The question is at what biaxial strain in the (0001) plane the density of AlBSb2 (R3m) equals 4.893 g/cm³, give or take 0.008 g/cm³. Each run is a PET-MAD-S 1.6 calculation in UPET. The available settings are 0, +0.75, +1.5 and +2.25 %, and no others.

We start at 0 % and get 4.947 g/cm³. The value so far is too high. Since stretching a crystal usually lowers its density, the next setting to try is +0.75 %. It gives 4.891 g/cm³. That matches 4.893 g/cm³ within the tolerance, so no more runs are needed. If exactly 4.893 g/cm³ is wanted, interpolation between runs points to about +0.723 %.